The aim here is to find the strain along [010] under uniaxial stress at which the minimum direct gap of Na4Mg2SeS3 (Fmm2) reaches 2.37 eV, to within 0.01 eV. This was done with calculations using LDA in CP2K 2026.2. Only a fixed set of settings was available for the calculations, namely 0, +1.5, +3 and +4.5 %, so the answer has to be one of these.

A first run was made at 0 %, and the result is 2.43 eV.

The first run used the setting at one end of the available range, and the value it gave was too high. This meant that only the settings on one side of it were left to try, so the next run used +3 %, which gave 2.31 eV.

A linear estimate based on the last two runs gives about +1.5 %. The nearest available setting is +1.5 %, and there the result is 2.37 eV.

As this falls within the tolerance, no further runs were needed.